### Tuning the band gap of GaInSe2 (single layer) by share of Ga replaced by Al

The band gap of GaInSe2 (single layer) should come to 1.79 eV, within 0.01 eV. The share of Ga replaced by Al that achieves this is sought with PBE in GPAW. Before these calculations, all structures had been relaxed with PBEsol. The available settings are 0, 33.3, 66.7 and 100 %, and nothing in between can be run.

A first calculation at 33.3 % returns 1.90 eV.

The value exceeds the target. To find the direction, a second run is made at 66.7 %. Result: 2.02 eV.

A straight line through the last two runs reaches the target near 3 %. The nearest available setting is 0 %, which gives 1.80 eV.

Here the search ends, since the result is within the tolerance.